The question addressed here is which of 13 crystals of three elements reaches a minimum direct gap of 3.374 eV, allowing a deviation of 0.200 eV. Candidates were calculated singly with HSEsol in VASP. All calculations start from structures relaxed with PBEsol. The table below lists the mean atomic mass of each candidate, which is already known.

```
candidate,mean atomic mass (u)
HfTi3O8 (Cmmm),38
ScGaO3 (R-3),33
AlGa2N3 (Cmc2_1),35
TiSiC2 (P6_3mc),25
Mg2SiO4 (spinel),20
Sc2SeO2 (I4/mmm),40
Sc2AlN3 (P-3m1),26
TiGeO3 (cubic perovskite),34
TiSi3O8 (Cmmm),22
AlIn2N3 (Immm),50
GaAlSb2 (P3m1),85
Si3GeSn2 (I-4m2),66
CrIn6O12 (R-3),49
```

For crystals of three elements, earlier results indicate that the minimum direct gap is mostly smaller where the mean atomic mass is higher. The choice of candidates follows this tendency.

1. The first candidate is AlIn2N3, whose minimum direct gap comes out as 2.267 eV.
2. To raise the result, a candidate with a lower mean atomic mass is needed. HfTi3O8, at 38 u, gives 3.567 eV.

This crystal meets the target within the tolerance and is the one sought.